Volume per atom of LaScO3 (C2/m) tuned by biaxial strain in the (100) plane

Aim of this series: the biaxial strain in the (100) plane giving LaScO3 (C2/m) a volume per atom of 16.428 Å³ within 0.010 Å³, found from runs with MACE-MPA-0 in MACE. Only the settings -1.5, -1, -0.5 and 0 % were available for runs.

Run 1 was made at 0 % and gave 16.613 Å³. So far the result was too high. It is known that stretching a crystal usually gives it more volume. On that basis -0.5 % was chosen next. It gave 16.521 Å³. A straight line through the last two runs reached the target at about -1.01 %. The nearest available setting was -1 %, which gave 16.429 Å³. That met the target within the tolerance. The search was closed after three runs.